This memo records a search for the biaxial strain in the (100) plane at which Ta3WC2N2 (Cm) has a strain normal to the plane of -0.73 %, within 0.08 %, using PBE in VASP 6.6.1. The set of permitted settings is -2.4, -1.2, +1.2 and +2.4 %. Runs outside this set are not possible.

The search starts at -1.2 %, which gives 0.41 %. A crystal that is stretched in a plane usually gets thinner across it. With the value too high, this points to +2.4 % as the next setting. Result: -0.72 %. This meets the target. Final setting: +2.4 %. Final value: -0.72 %. Runs used: two runs.